### Mean nearest-neighbour distance of NbVS4 (single layer) as a function of biaxial strain in its plane

The aim is to find the biaxial strain in its plane at which the mean nearest-neighbour distance of NbVS4 (single layer) reaches 2.4150 Å, within 0.0010 Å. This is determined from SevenNet-0 calculations in SevenNet 0.13.0. Results can be obtained for 0, +1, +2 and +4 %, and for no setting in between or beyond.

Starting at +4 %, the result is 2.4264 Å. So far the result is too high. It is known that stretching a crystal usually moves its atoms apart. This points to +2 % as the next setting, and it gives 2.4213 Å. Fitting a straight line to the last two results puts the target near -0.5 %. The run is made at 0 %, the nearest available setting, giving 2.4068 Å. A straight line through the last two runs reaches the target at about +1.1 %. The nearest available setting is +1 %, which gives 2.4144 Å. This run is within the tolerance. No further settings are tried.